Which pressure brings the minimum direct gap of BaSe (rock salt) to 2.86 eV within 0.02 eV? Runs with HSE06@PBE in GPAW answer this. All crystal structures had been relaxed with PBEsol before these calculations. The search is limited to 0, 1.5, 3 and 6 GPa. Runs at other settings are not possible.

A first calculation at 0 GPa returns 2.94 eV.

After a first run at the end of the range that came out too high, only one direction is left. 1.5 GPa gives 2.85 eV.

This is within the tolerance, so the search ends.

An interpolation between runs puts exactly 2.86 eV at about 1.33 GPa.